Which of 11 crystals with the zinc-blende structure has a band gap of 1.93 eV, within 0.08 eV? Candidates are run in turn with PBEsol in GPAW 26.7.0. Structures used here come from an earlier relaxation with PBE. Candidates and their known mean atomic masses:

| candidate | mean atomic mass (u) |
|---|---|
| GaN | 42 |
| RuSi | 65 |
| KCl | 37 |
| NiAs | 67 |
| AgSe | 93 |
| CdO | 64 |
| AlSb | 74 |
| ZnSe | 72 |
| ZnS | 49 |
| GePb | 140 |
| ZnO | 41 |

Earlier results for crystals with the zinc-blende structure show that those with a higher mean atomic mass mostly have a smaller band gap. This guides the choice of candidates.

1. The search begins with GePb, for which the result is 0.00 eV.
2. Since the result is below target, AgSe is chosen for its lower mean atomic mass of 93 u. It gives 0.00 eV.
3. Below target. The next candidate, ZnS, has a lower mean atomic mass of 49 u and returns 1.88 eV.

This crystal meets the target, and no further candidates need to be checked.